**Finding a suitable effective hole mass among crystals of two elements**

The aim is to find, among 12 crystals of two elements, a crystal whose effective hole mass is 0.75 mₑ to within 0.05 mₑ. Candidates were calculated one after another using PBE+D3(BJ) in Quantum ESPRESSO.

The following table lists the band gap of each candidate, taken from earlier calculations.

```
candidate           band gap (eV)
As2S3 (P-1)                 1.522
TeSe11 (C2)                 0.344
AuCl (P4_2/ncm)             1.851
PbI2 (R-3m)                 2.187
AlSb (zinc blende)          1.217
NaH (rock salt)             3.876
CsI (rock salt)             3.993
RbBr (rock salt)            4.361
Sb2S3 (P-3m1)               0.352
SeO2 (Pmc2_1)               3.527
AsI3 (R-3)                  1.982
RbI (rock salt)             3.915
```

Among crystals of two elements, a larger band gap has in earlier results mostly gone together with a larger effective hole mass, and the search makes use of this.

A first calculation on SeO2 yields 2.34 mₑ. To lower the result, a candidate with a smaller band gap is needed. TeSe11, at 0.344 eV, gives 0.20 mₑ. Linear estimate from the last two points: target at a band gap of about 1.162 eV. Closest remaining candidate: AlSb, at 1.217 eV. Result: 0.18 mₑ. Against the rule of thumb, AlSb takes the result further from the target. This indicates that the band gap does not account for everything, and the search is continued. As the result falls short of the target, the search moves to a larger band gap. The next candidate, PbI2 (2.187 eV), yields 0.78 mₑ. This is the crystal that was looked for, and the search concludes after four runs.